### Candidate selection for a required density of states near the Fermi level among crystals that contain lanthanum

We require a crystal, from 11 crystals that contain lanthanum, whose density of states near the Fermi level is 1.37 states/eV per atom (tolerance 0.03 states/eV per atom). Each candidate is calculated in turn with Quantum ESPRESSO at the PBEsol level. Earlier calculations give the following values of volume per atom for the candidates.

```
candidate                  volume per atom (Å³)
LaGaHg (P-6m2)                             24.3
LaB6 (Pm-3m)                               10.1
La2GaRuO6 (P4/mmm)                         11.8
LaIn3Si2 (P6/mmm)                          23.5
LaNiO3 (cubic perovskite)                  10.8
La2MnCoSi2 (P-4m2)                         19.3
La2Mn2I (P-6m2)                            24.4
NaLaTi2Se6 (P4/mmm)                        24.0
LaIr2Si2 (P4/nmm)                          17.3
La2Bi (I4/mmm)                             32.7
RbLaTiNbO6 (F-43m)                         12.5
```

In crystals that contain lanthanum, earlier calculations show the density of states near the Fermi level tending to be higher when the volume per atom is larger. Candidates are chosen with this in mind.

1. The first candidate is RbLaTiNbO6, with a density of states near the Fermi level of 0.22 states/eV per atom.
2. Next comes La2Bi, chosen for its larger volume per atom of 32.7 Å³ because the last result was too low, and it yields 1.35 states/eV per atom.

That matches the target of 1.37 states/eV per atom, so this is the crystal being looked for.